For TaWSi4 (C2/m), the thickness of a film with (100) faces is varied until the surface energy is within 0.005 J/m² of 2.027 J/m². The runs use PET-MAD-S 1.6 in UPET. Only the following settings can be computed: 4, 8, 12 and 16 Å.

At 4 Å, the first calculation gives 1.940 J/m². Starting from an extreme setting gave a value that is too low. That leaves settings on one side only, and the next run, with 12 Å, gives 2.039 J/m².

The next run is placed at 8 Å, between 4 Å and 12 Å, whose results enclose the target. It gives 2.027 J/m². The result lies close enough to the target of 2.027 J/m², so no further run is needed.

All runs are summarised below in order of execution.

| thickness (Å) | surface energy (J/m²) |
|---|---|
| 4 | 1.940 |
| 12 | 2.039 |
| 8 | 2.027 |